### Setting the minimum optical phonon frequency of Y (hcp) by adjusting the biaxial strain in the (0001) plane

The question here is at which biaxial strain in the (0001) plane the minimum optical phonon frequency of Y (hcp) reaches 91.23 cm⁻¹, to within 0.60 cm⁻¹. We answer it with PBEsol calculations in VASP. The runs are restricted to -1.2, 0, +1.2 and +2.4 %. No other settings can be used.

The first run, at +1.2 %, gives 92.64 cm⁻¹.
That is too high, and a single run does not show which way to go, so a second run is made at -1.2 %. It gives 85.31 cm⁻¹.
Between -1.2 % and +1.2 % the result crosses the target, so we run at 0 %, which sits between the two. This yields 89.51 cm⁻¹.
The search ends without a match. 0 % and +1.2 % are adjacent settings whose results bracket 91.23 cm⁻¹, yet both fall outside the tolerance. +1.2 % comes closest, giving 92.64 cm⁻¹. Interpolating linearly between them puts the target at roughly +0.7 %.